Search of films that contain aluminium for a set value of electron affinity

Calculations with r2SCAN in VASP are used to find, among 10 films that contain aluminium, one whose electron affinity is 2.9 eV within 0.1 eV. Candidates are taken one at a time. All crystal structures were relaxed beforehand with PBE. For each candidate, the band gap is already known from previous calculations and is tabulated below.

```
candidate             crystal structure                    film  band gap (eV)
Al2Ga2BiSb2As(11-20)                  –  9 Å, As at the surface           0.89
Al2SeS(100)                      Pmn2_1                  11.2 Å           1.48
Al3GaPN3(11-20)                    P3m1                   6.6 Å           1.52
AlN(110)                      rock salt                  12.9 Å           1.51
AlIn4As3P2(11-20)                   R3m                   8.5 Å           1.44
AlAs(110)                   zinc blende                  12.2 Å           1.36
TaAlO4(001)                        C2/m                  18.6 Å           4.27
Li3Al2GaO6(10-10)                  P31m                   4.6 Å           2.78
AlH3(010)                          Pnnm                   7.4 Å           3.55
Al2AsP(11-20)                      P3m1                   9.9 Å           2.02
```

For films that contain aluminium, previous results indicate that the band gap and the electron affinity tend to move in opposite directions, a larger band gap mostly accompanying a smaller electron affinity. The next candidate is chosen with this in mind.

Beginning with AlAs(110), the result is 4.3 eV. The value is too high. A crystal with a larger band gap is taken next, TaAlO4(001) (4.27 eV), and gives 2.9 eV. The search therefore ends here, after two runs, with this crystal as the answer.